A search of crystals that contain copper for a given formation energy

Among 13 crystals that contain copper, which has a formation energy of -0.170 eV/atom, within 0.020 eV/atom? We calculate the formation energy for one candidate after another with LDA in SIESTA 5.4.2. Earlier calculations give the following values of mean nearest-neighbour distance for the candidates.

<table>
<tr><th>candidate</th><th>structure</th><th>mean nearest-neighbour distance (Å)</th></tr>
<tr><td>Al2CuAgTe4</td><td>Ama2</td><td>2.5709</td></tr>
<tr><td>Al5Ni4Cu</td><td>P-6m2</td><td>2.4419</td></tr>
<tr><td>Ta2CuW</td><td>P4/mmm</td><td>2.6975</td></tr>
<tr><td>V3InCu3Pd</td><td>P4mm</td><td>2.5540</td></tr>
<tr><td>CuAgHgSnSe4</td><td>Aem2</td><td>2.4812</td></tr>
<tr><td>GaCuO2</td><td>R3m</td><td>1.8884</td></tr>
<tr><td>Cu4I3Cl</td><td>P-43m</td><td>2.4078</td></tr>
<tr><td>CuAgRu</td><td>P3m1</td><td>2.5959</td></tr>
<tr><td>CaCu5</td><td>P6/mmm</td><td>2.4971</td></tr>
<tr><td>Cu3PtSn4</td><td>P2/m</td><td>2.5950</td></tr>
<tr><td>Ti2CuRu</td><td>P2_1/m</td><td>2.4724</td></tr>
<tr><td>Al2CoCu</td><td>Heusler</td><td>2.4764</td></tr>
<tr><td>AlCuH4</td><td>Cmmm</td><td>1.7692</td></tr>
</table>

In earlier results for crystals that contain copper, crystals with a larger mean nearest-neighbour distance mostly have a higher formation energy. This rule, which applies to crystals that contain copper, directs the search.

The first candidate is CuAgRu. Its formation energy comes out as 0.360 eV/atom.

The value exceeds the target, so the choice moves to a smaller mean nearest-neighbour distance. Cu4I3Cl (2.4078 Å) gives -0.320 eV/atom.

Linear estimate from the last two points: a mean nearest-neighbour distance of about 2.4493 Å. The closest remaining candidate is Al5Ni4Cu, at 2.4419 Å, which gives -0.433 eV/atom.

The rule of thumb fails for Al5Ni4Cu: its result is further from the target. The mean nearest-neighbour distance does not account for everything, so the search goes on. To bring the value up we choose a larger mean nearest-neighbour distance: Cu3PtSn4 has 2.5950 Å and gives -0.122 eV/atom.

The line through the two most recent results reaches the target near a mean nearest-neighbour distance of 2.5714 Å. We take Al2CuAgTe4 (2.5709 Å) and obtain -0.169 eV/atom.

The result for Al2CuAgTe4, -0.169 eV/atom, satisfies the condition. The search ends after five runs.